At what pressure does the minimum optical phonon frequency of Li2Te (antifluorite) reach 313.1 cm⁻¹, to within 4.0 cm⁻¹? We answer this with calculations using PBEsol in the unnamed code. We are restricted to the settings 0, 2, 4 and 6 GPa, and no other runs can be performed.

Starting at 0 GPa, we find 259.0 cm⁻¹. With the first setting taken from one end of the range, the value it gives is too low, and so the search can only continue in one direction. Moving on to 2 GPa, we obtain 290.1 cm⁻¹. A straight line through the last two runs reaches the target at about 3.5 GPa. The nearest available setting is 4 GPa, and it gives 315.6 cm⁻¹. That is close enough to 313.1 cm⁻¹ to meet the tolerance, and the search is therefore finished.